**Biaxial strain in the (0001) plane as a means to set the minimum direct gap of MoTe2 (P6_3/mmc)**

At which biaxial strain in the (0001) plane does the minimum direct gap of MoTe2 (P6_3/mmc) come to 1.170 eV, within 0.009 eV? This is answered with G0W0@PBE in VASP. The crystal structures had been relaxed with rev-vdW-DF2 before these calculations. Runs are available only at -0.75, 0, +0.75 and +1.5 %.

The search starts at -0.75 %. This gives 1.347 eV. Too high a result at the end of the range leaves only one direction open. The first run gave such a result. The next run therefore uses +0.75 %. It yields 1.228 eV. A straight line through the last two runs reaches the target at about +1.48 %. The nearest setting available is +1.5 %. It gives 1.173 eV. That is within the tolerance, so no further run is needed.